The aim is to find, among 10 single layers, one with an electron affinity of 4.73 eV, within 0.06 eV. Candidates are calculated one by one with PBE+D3(BJ) in VASP 6.6.1.

Each candidate's band gap is already known from earlier calculations, as listed below.

```
candidate   band gap (eV)
YBr3                 4.04
NbSeSBr2             1.47
HfPt2S6              1.27
ZrHf2Se2S4           0.80
SbAsTe2Se            0.73
Bi2BrClO2            2.60
ZrHfSn2S8            1.31
Sc2Te2Se             0.57
ZrPtSn2Se8           0.28
Cr2SiGeTe6           0.29
```

In earlier results for single layers, band gap and electron affinity mostly move in opposite directions. A candidate with a larger band gap is therefore expected to have a smaller electron affinity. The search starts with ZrHfSn2S8, which gives 5.25 eV. Too high. Next comes Bi2BrClO2, with a larger band gap of 2.60 eV. Result: 4.71 eV. A match. Search finished after two runs.